Share of Ni replaced by Cu needed for a chosen Young's modulus in Ni (fcc)

Question: at which share of Ni replaced by Cu does the Young's modulus of Ni (fcc) reach 195 GPa, within 6 GPa? We answer this with PBEsol calculations in the unnamed plane-wave code. Only the settings 0, 25, 50, 75 and 100 % are available for runs.

The search begins at 100 %, with a result of 162 GPa.

Run one sat at the edge of the available settings. The value it gave was too low. So the search can only move one way from here. Next up is 50 %, which gives 197 GPa.

That is close enough to 195 GPa. We stop after two runs.